Solving for the biaxial strain in the (0001) plane at which LiNiO2 (R-3m) reaches a target Fermi velocity

We seek the biaxial strain in the (0001) plane at which LiNiO2 (R-3m) has a Fermi velocity of 1.66 ×10⁵ m/s, within 0.01 ×10⁵ m/s. The calculations use PBEsol in VASP 6.6.1. The available settings are 0, +1.2, +2.4 and +3.6 %. No others can be used.

First run: at +1.2 %, the value is 1.61 ×10⁵ m/s. This is too low. One run does not show which way to go. A second run at +3.6 % gives 1.54 ×10⁵ m/s. From the last two runs, a straight line gives about -0.5 %. We take 0 %, the nearest setting. It returns 1.66 ×10⁵ m/s. This is within the tolerance. The search ends.